Calculations with PBEsol, run in GPAW, were used to find the pressure that brings the density of Ti6Nb2Si7Ge (Pmmm) to 5.39 g/cm³, allowing a deviation of 0.01 g/cm³. Calculations for this entry are available only at 0, 2, 4 and 6 GPa.

The opening run is made at 0 GPa and comes out at 5.25 g/cm³.

The value so far is too low, and since pressure raises the density, the next setting to try is 4 GPa, which gives 5.39 g/cm³. With this the result falls inside the tolerance, so no further runs are needed.